**Minimum direct gap of CdS (wurtzite) as a function of thickness of a film with (10-10) faces**

At which thickness of a film with (10-10) faces does CdS (wurtzite) attain a minimum direct gap of 1.61 eV, within a tolerance of 0.03 eV? Calculations with PBE in VASP 6.6.1 are used to answer this. The set of admissible settings is restricted to 3.6, 7.3, 10.9 and 14.6 Å.

The first run, at 14.6 Å, gives 1.36 eV. With the first run placed at the limit of the range and its value below the target, the choice of direction is fixed. The workflow proceeds to 7.3 Å, for which the result is 1.62 eV. This result is within the tolerance, and the search ends after two runs.